## Finding the pressure at which CoMo2 (fluorite) has the desired density

The aim is to find the pressure at which the density of CoMo2 (fluorite) comes to 9.268 g/cm³, within 0.030 g/cm³. Calculations with PET-OMAD-S in UPET 0.3.1 are used for this. The runs are restricted to the settings 0, 4, 8 and 16 GPa. Intermediate values cannot be computed.

At 0 GPa, the first calculation yields 9.097 g/cm³. The value obtained is too low. Physically, pressure raises the density. The search accordingly proceeds to 4 GPa, with a result of 9.284 g/cm³. This value meets the tolerance, and no further runs are needed. For exactly 9.268 g/cm³, interpolation between the runs gives a setting of about 3.66 GPa.